For GaP (zinc blende), which shear strain between [110] and [001] brings the minimum direct gap to 2.579 eV, within 0.020 eV? Each trial is an HSE06@PBE calculation in GPAW. All structures were first relaxed with PBEsol. The calculations here then started from them. The available settings are 0, +1.5, +3 and +4.5 %. There are no runs at any other setting.

At 0 %, the result is 2.804 eV. Too high at an extreme setting means the search can only move one way. The next run uses +1.5 % and returns 2.732 eV.

On a straight line through the last two results, the target sits at about +4.7 %. At +4.5 %, the nearest setting, we get 2.525 eV. The target is bracketed by +1.5 % and +4.5 %. The run at +3 %, between them, gives 2.638 eV. Between +3 % and +4.5 % there is no further setting, and the target of 2.579 eV lies between their results. Neither is close enough. The nearest is +4.5 % with 2.525 eV, and a straight line through the two results crosses 2.579 eV at about +3.8 %.